For 14 crystals of space group P-6m2 I look for a minimum direct gap of 1.223 eV, allowing 0.060 eV. The minimum direct gap is calculated in VASP 6.6.1 with PBE, one candidate after another.

For each candidate, the table gives its formation energy from earlier calculations.

| candidate | formation energy (eV/atom) |
|---|---|
| BeAl2P2S | -0.31 |
| Li6BiSb | -0.59 |
| K2SeO | -0.88 |
| GeSnO4 | -1.32 |
| La2ZnP2Te | -1.05 |
| Y2MgSe4 | -1.48 |
| SiCO4 | -1.64 |
| Y2Te2Se | -1.38 |
| Mn2SbCl | -0.05 |
| Y2Te2O | -1.90 |
| BaLiBi | -0.80 |
| Tl3BrF2 | -1.40 |
| MgZnO2 | -2.03 |
| Y2Te2S | -1.49 |

The choice is guided by a trend seen earlier for crystals of space group P-6m2. Where the formation energy is higher, the minimum direct gap is mostly smaller.

I start with SiCO4 and obtain 5.628 eV. Too high. I therefore pick Mn2SbCl, whose formation energy is higher at -0.05 eV/atom, and obtain 0.484 eV. From the last two results, a straight line points to a formation energy of about -0.28 eV/atom. I take BeAl2P2S, whose formation energy of -0.31 eV/atom is the closest remaining, and get 1.005 eV. The linear estimate through the last two points is a formation energy of -0.42 eV/atom. The nearest candidate still open is Li6BiSb, with -0.59 eV/atom. The result is 1.251 eV. This crystal meets the target of 1.223 eV, so the search ends here.